# Progress report: searching crystals that contain zirconium for a given shear modulus

I have 11 crystals that contain zirconium to choose from, and I want one with a shear modulus of 57 GPa within 5 GPa. I compute the shear modulus for one candidate at a time, with PET-OMat-S in UPET. For each candidate, the mean nearest-neighbour distance from earlier calculations is listed below.

```
candidate            mean nearest-neighbour distance (Å)
Zr4CN3 (I4/mmm)                                   2.3010
Zr4TiN5 (C2/m)                                    2.2349
ZrCr4Mo3N8 (Cm)                                   2.0717
ZrHfTi4V2Si8 (Cmmm)                               2.5859
TbYZr2Cu4Ru4 (P3m1)                               2.7102
Zr3TiZnAl3 (Pm)                                   2.8917
ZrTaNb2Si8 (C222)                                 2.5892
ZrMoCN (P3m1)                                     2.2028
ZrNbNi2 (Pm)                                      2.5993
ZrTi2VSi6Ge2 (C222)                               2.5814
ZrTa2W3C6 (Cm)                                    2.1787
```

To choose the next candidate, I relied on earlier results for crystals that contain zirconium: in these, a larger mean nearest-neighbour distance mostly comes with a lower shear modulus.

I started with ZrCr4Mo3N8. Its shear modulus comes out as 176 GPa.

Above target, so the next candidate is TbYZr2Cu4Ru4, with a larger mean nearest-neighbour distance of 2.7102 Å. It gives 27 GPa.

A straight line through the last two results puts the target at a mean nearest-neighbour distance of about 2.5816 Å. Of the remaining candidates, ZrTi2VSi6Ge2 comes nearest (2.5814 Å), and it gives 96 GPa.

Drawing a straight line through the two latest results suggests a mean nearest-neighbour distance of roughly 2.6542 Å. The closest remaining crystal is ZrNbNi2, at 2.5993 Å, which yields 46 GPa.

The value is below the target. I therefore chose ZrHfTi4V2Si8, with its smaller mean nearest-neighbour distance of 2.5859 Å, and got 47 GPa.

The search ends here without a match. Going by my results and the rule that guided the search, the wanted crystal should have a mean nearest-neighbour distance from 2.5814 Å to 2.5859 Å. None of the untried candidates lies in that interval. The nearest I came was 47 GPa, for ZrHfTi4V2Si8.